Which share of Li replaced by Na gives Li2S (antifluorite) the bulk modulus we want?

At which share of Li replaced by Na does the bulk modulus of Li2S (antifluorite) reach 34.3 GPa, within 0.6 GPa? I answer this with PBEsol calculations in Quantum ESPRESSO. Keep in mind that the calculations cover just 0, 25, 50, 87.5 and 100 %. Values in between were not computed.

At 87.5 %, the first result is 30.6 GPa.

Since the result is too low and one run shows no direction, I add a run at 50 %. It gives 34.4 GPa.

This meets the target of 34.3 GPa within the tolerance, and the search stops.